The aim is to locate the strain along [0001] under uniaxial stress for which the minimum direct gap of Mg4SiSnO8 (P3m1) comes to 4.643 eV within 0.005 eV, using HSE06@PBE in GPAW 26.7.0. These calculations start from structures that had already been relaxed with PBEsol. Runs are only possible at 0, +0.5, +1 and +1.5 %, so the answer has to come from one of those settings.

The search begins at +1 %, which gives 4.676 eV. The value is above the target. With only one run there is no way to know which direction helps, so a second calculation at +0.5 % follows and yields 4.708 eV. From a straight line through the last two runs, the target should be met at around +1.52 %. The closest setting is +1.5 %, and it gives 4.642 eV. The result is within the tolerance, which ends the search after three runs.